Search among crystals that contain tantalum for a crystal with a specified formation energy

From 12 crystals that contain tantalum, a crystal with a formation energy of −0.86 eV/atom, within 0.10 eV/atom, was sought. Each candidate was calculated individually with r2SCAN in VASP. Values of the mean nearest-neighbour distance from earlier calculations are given for all candidates in the table that follows.

```
candidate   structure  mean nearest-neighbour distance (Å)
La2YTaO7         Cmmm                                 2.15
TaNi6W          P-6m2                                 2.51
TaNbW2O8           Pm                                 1.98
TaSeN          P2_1/c                                 2.26
TaVNi6           Pmm2                                 2.46
Ta3WN4          P-6m2                                 2.22
TaPt2Si3       Pmc2_1                                 2.46
Ba2LaTaO6        C2/m                                 2.18
TaW5N6           P3m1                                 1.99
TiTa8NbMo2        P-1                                 2.77
TaW2B6           R-3m                                 1.95
LuTaO4             Pc                                 1.96
```

The choice was guided by earlier results for crystals that contain tantalum, in which a larger mean nearest-neighbour distance mostly went with a higher formation energy. The first candidate was TaVNi6, for which the formation energy came out as −0.26 eV/atom. The result was too high, so a crystal with a smaller mean nearest-neighbour distance was chosen next: TaSeN, with a mean nearest-neighbour distance of 2.26 Å. It gave −0.83 eV/atom. This value agreed with the target of −0.86 eV/atom within the tolerance, and the crystal was taken as the one sought.